**A target quasiparticle mass enhancement among crystals that contain nitrogen**

Which of 15 crystals that contain nitrogen has a quasiparticle mass enhancement of 1.368, within 0.040? To find out, we calculate the quasiparticle mass enhancement with PBEsol+DMFT in w2dynamics 1.1.5 on the bands of Quantum ESPRESSO 7.5 for one candidate after another. The structures used here are not relaxed with the same method. They were relaxed earlier with r2SCAN. The calculations assume a paramagnet at 600 K. The table below lists the maximum lasting d-shell moment of each candidate, taken from earlier calculations.

\begin{tabular}{lrr}
\hline
candidate & structure & max. lasting moment of a d shell (μB) \\
\hline
Mo3N & P6\_322 & 0.1 \\
ZrTiN2 & P-6m2 & 0.1 \\
Nb4N3 & I4/mmm & 0.1 \\
Zr2Ti2CN3 & R3m & 0.1 \\
TaMoN2 & Pmm2 & 0.1 \\
Zr2V2C3N & R-3m & 0.3 \\
ZrV3N4 & Pm-3m & 0.9 \\
Mg2CrMoN4 & P-6m2 & 0.2 \\
Ta2Nb2CN & P3m1 & 0.1 \\
In2Co6CN & Fm-3m & 0.5 \\
Sc2TiN3 & P-3m1 & 0.1 \\
TiV3N4 & Pm-3m & 0.6 \\
ZrTiN2 & P4/mmm & 0.1 \\
Zr2Ta2VN5 & P-6m2 & 0.1 \\
Zr2HfTiN2 & Amm2 & 0.1 \\
\hline
\end{tabular}

We rely on a trend seen in earlier results for crystals that contain nitrogen. Those with a larger maximum lasting d-shell moment mostly have a larger quasiparticle mass enhancement. First we calculate Sc2TiN3, which gives 1.118. Too low. Moving to a larger maximum lasting d-shell moment, the search takes Zr2V2C3N, at 0.3 μB, which returns 1.330. This is the crystal we were looking for, and the search ends here.